# Crystals that contain aluminium screened for mean nearest-neighbour distance

Target: a mean nearest-neighbour distance of 2.6366 Å, within 0.0300 Å. Candidates: 8 crystals that contain aluminium. Method: SOGGA in VASP, one candidate per run. For all candidates the mean atomic mass is available in advance:

```
candidate    structure  mean atomic mass (u)
Al3GaIn2N6        P3m1                 38.70
Al3GaIn2As6       P3m1                 69.15
NbAl6Mo         P4/mmm                 43.84
AlWSe3S           Amm2                 79.97
Y3AlO6              R3                 38.97
AlRe2           I4/mmm                133.13
YAl3O6              R3                 26.58
Al4GaCu5        P4/mmm                 49.54
```

Among crystals that contain aluminium, a higher mean atomic mass has mostly been found together with a larger mean nearest-neighbour distance in earlier results. This trend is used to select candidates.

YAl3O6 is calculated first and gives 1.9039 Å.

Below target. Next is AlWSe3S, with a higher mean atomic mass (79.97 u). Result: 2.3837 Å.

The result falls short of the target. The next candidate has a higher mean atomic mass: AlRe2 (133.13 u), which gives 2.6195 Å.

With this result the target of 2.6366 Å is met. This is the crystal sought.